Which of 13 crystals that contain zinc has a band gap of 0.80 eV, within 0.08 eV? The band gap is calculated with AM05 in SIESTA, one candidate at a time.

Earlier calculations provide the mean nearest-neighbour distance of every candidate, listed below.

| candidate | mean nearest-neighbour distance (Å) |
|---|---|
| MgZnO2 (Pmn2_1) | 1.977 |
| ZnCd3S4 (Pm) | 2.442 |
| ZnPbSe2 (R-3m) | 2.791 |
| ZnCdTe2 (P6_3mc) | 2.704 |
| Mg3ZnTe3Se (R3m) | 2.658 |
| ZnCd4Se3S2 (Imm2) | 2.499 |
| LaZnSn (Ima2) | 2.819 |
| ZnGeN2 (R3m) | 1.884 |
| Zn3Cd (I4/mmm) | 2.789 |
| Mg2Zn2Te2SeS (Pm) | 2.520 |
| Zn2HgS3 (P3m1) | 2.377 |
| ZnCdAu2 (P2/m) | 2.825 |
| MgZn3O4 (P3m1) | 1.980 |

In earlier results for crystals that contain zinc, the band gap is mostly smaller where the mean nearest-neighbour distance is larger. Candidates are chosen accordingly.

The first candidate is ZnCd4Se3S2, with a band gap of 0.90 eV. This is too high, so a crystal with a larger mean nearest-neighbour distance comes next: Mg2Zn2Te2SeS, with 2.520 Å. It gives 1.28 eV. The result for Mg2Zn2Te2SeS moved away from the target, against the rule of thumb, so mean nearest-neighbour distance is not all that counts. The search goes on. Since the value is too high, the search moves to a larger mean nearest-neighbour distance: ZnCdTe2 (2.704 Å), giving 0.85 eV. This crystal meets the target 0.80 eV within the tolerance and ends the search after three runs.